We determine the pressure for which the lattice parameter a of MoSeS (P-6m2) comes to 3.176 Å, within 0.001 Å, by a sequence of calculations with LDA in CP2K. At settings other than 0, 1, 2 and 3 GPa, no runs could be done.

The search begins at 0 GPa, where the result is 3.194 Å. It is known that pressure usually shortens the lattice parameters. With the current value too high, the search therefore moves to 1 GPa, where the result is 3.185 Å. A straight line through the last two runs reaches the target at about 2.0 GPa. The nearest available setting is 2 GPa, which gives 3.176 Å. The result therefore agrees with the target of 3.176 Å within the tolerance, and no further run is needed.